**The density of Li2MoSnO6 (R-3) as a function of biaxial strain in the (0001) plane, with a search for a target value**

For Li2MoSnO6 (R-3), I want the biaxial strain in the (0001) plane that puts the density at 5.413 g/cm³, within 0.010 g/cm³. The runs use PET-OMAD-S in UPET. Runs were possible only at -4.5, -3, -1.5 and 0 %, so the answer is limited to these settings.

My first run is at 0 % and yields 5.133 g/cm³.

The last result was too low. Since stretching a crystal usually lowers its density, the target lies toward −1.5 %, and that run gave 5.212 g/cm³.

A linear estimate from the last two runs puts the target near −5.3 %, so I run at −4.5 %, the closest available setting. It gives 5.418 g/cm³.

This is within the tolerance, so I stopped after three runs.